The minimum direct gap of CdS (zinc blende) is calculated at several values of shear strain between [001] and [110] with GLLB-SC in GPAW 26.7.0, until it reaches 2.229 eV to within 0.006 eV. All structures used here had previously been relaxed with PBEsol. Calculations are available only at 0, +1.5, +3 and +4.5 %.

The initial calculation, at +1.5 %, returns 2.316 eV.

As the result is too high and the direction is not yet known, a further run is made at +4.5 %. This gives 2.226 eV.

The result is within the tolerance, and no further runs are needed.